## Which of the indium-doped crystals has the wanted maximum gap near the Fermi level

Goal: among 14 indium-doped crystals, find one whose maximum gap near the Fermi level is 1.880 eV within 0.100 eV. Calculations use r2SCAN in the unnamed code, one crystal at a time. The table lists the distance to the site's neighbours of each candidate from earlier calculations.

| candidate | crystal structure | defect | mean distance to neighbours (Å) |
|---|---|---|---|
| SnO2 | Pbcn | In-doped, cell of 24 atoms | 2.154 |
| CaSO4 | Cmcm | In-doped, cell of 48 atoms | 2.515 |
| Mg3Zn2O5 | Immm | In-doped, cell of 50 atoms | 2.190 |
| MgZnO2 | P4/mmm | In-doped, cell of 32 atoms | 2.197 |
| NaTi2BiO6 | R3 | In-doped, cell of 40 atoms | 2.093 |
| GaAgTe2 | I-42d | In-doped, cell of 32 atoms | 2.802 |
| SiGe | zinc blende | In-doped, cell of 54 atoms | 2.552 |
| Ga6Sb2AsP3 | C2 | In-doped, cell of 36 atoms | 2.640 |
| GeSn3O8 | C2/m | In-doped, cell of 48 atoms | 2.129 |
| Mg2ZnCd2HgTe6 | C2 | In-doped, cell of 36 atoms | 2.877 |
| SrCaZn4P4 | C2/m | In-doped, cell of 30 atoms | 2.555 |
| SrLu2O4 | Cmcm | In-doped, cell of 28 atoms | 2.612 |
| Bi2SeO2 | I4/mmm | In-doped, cell of 25 atoms | 2.269 |
| GeO2 | P4_12_12 | In-doped, cell of 24 atoms | 2.041 |

In indium-doped crystals, a smaller maximum gap near the Fermi level mostly goes with a larger distance to the site's neighbours, according to earlier results. This guides the search.

The first candidate is In-doped Ga6Sb2AsP3. Its maximum gap near the Fermi level comes out as 0.708 eV.

Too low. Next is In-doped Bi2SeO2, whose distance to the site's neighbours is smaller, at 2.269 Å. The result is 1.100 eV.

The value is below the target. We move to a smaller distance to the site's neighbours and try In-doped GeO2 (2.041 Å), which gives 2.452 eV.

From the last two results, a straight line gives about 2.137 Å for the distance to the site's neighbours. We take In-doped GeSn3O8 (2.129 Å) and get 1.831 eV.

In-doped GeSn3O8 meets the target with 1.831 eV. The search took four runs.